Which of these 10 crystals that contain phosphorus has a density of 4.767 g/cm³, give or take 0.100 g/cm³? We work through them one by one with PBE runs in VASP 6.6.1.

Here is the mean atomic mass for every candidate, known before the search:

```
candidate,mean atomic mass (u)
SbP (P-1),76
Ca5SiP2 (P4/mmm),36
Al5P2 (P6/mmm),28
TmP2 (cubic Laves),77
Ge2P (antifluorite),59
RuGe4P3 (Pm-3m),61
YCuBP (P4/mmm),49
SnP2 (Pnnm),60
Ga4P (I4/mmm),62
SnP2 (P6_3/mmc),60
```

For crystals that contain phosphorus, past results show mean atomic mass and density mostly rising together: a higher mean atomic mass, a higher density. That steers the search.

The first run is RuGe4P3, giving 5.874 g/cm³. Since the value exceeds the target, the next candidate is YCuBP, whose mean atomic mass is lower at 49 u. Its result is 4.399 g/cm³. Below target. Next is Ge2P, with a higher mean atomic mass (59 u). Result: 4.789 g/cm³. That matches 4.767 g/cm³ within the tolerance, so this is our crystal.